### Finding the biaxial strain in the (0001) plane that gives HfSn3S8 (R-3m) the wanted volume per atom

At what biaxial strain in the (0001) plane does the volume per atom of HfSn3S8 (R-3m) come to 23.031 Å³ (within 0.030 Å³)? To find out, we ran PET-OMAD-S calculations in UPET 0.3.1. Only a fixed set of settings is available for runs, namely 0, +0.5, +1 and +1.5 %.

Starting at 0 %, we get 22.847 Å³.

We know that stretching a crystal usually gives it more volume. With the current value too low, that points toward +1 %, which comes out at 23.218 Å³.

Drawing a straight line through the last two results puts the target near +0.50 %. We run the closest setting, +0.5 %, and get 23.032 Å³.

That lands within the tolerance, so we are done after three runs.